Tuning the electron affinity of HfS2 (CdI2 type) through the number of layers

The aim of this part of the work was to locate the number of layers for which the electron affinity of HfS2 (CdI2 type) equals 4.83 eV within a tolerance of 0.01 eV. The calculations were carried out with HSE06@PBE in GPAW. Structural relaxation had been carried out separately with PBE+D3(BJ) before the properties were computed. Since runs are possible only at 1, 2, 3 and 4 layers, the answer is restricted to these values.

An initial calculation at 1 layer yields 4.76 eV.

With the first run at the edge of the range giving too low a value, the search could continue in one direction only, and the run at 3 layers then gave 4.86 eV.

As the target is bracketed by 1 layer and 3 layers, we next calculated at 2 layers, which lies between them, and found 4.83 eV.

This value lies within the tolerance, so the search was complete after three runs.